**Tuning the electron affinity of NbReS4 (single layer) by biaxial strain in its plane**

The aim is to find the biaxial strain in its plane that brings the electron affinity of NbReS4 (single layer) to 4.409 eV within 0.030 eV, using HSE06@PBE calculations performed in GPAW. The calculations used structures previously relaxed with PBEsol. The available runs are restricted to the settings 0, +1.2, +2.4 and +4.8 %.

Starting at 0 %, the calculation returns 4.124 eV. Because the initial run was made at the extreme setting and its value was too low, the search could continue in one direction only. At +2.4 % the value is 4.419 eV. This meets the target within the tolerance, and the search is concluded.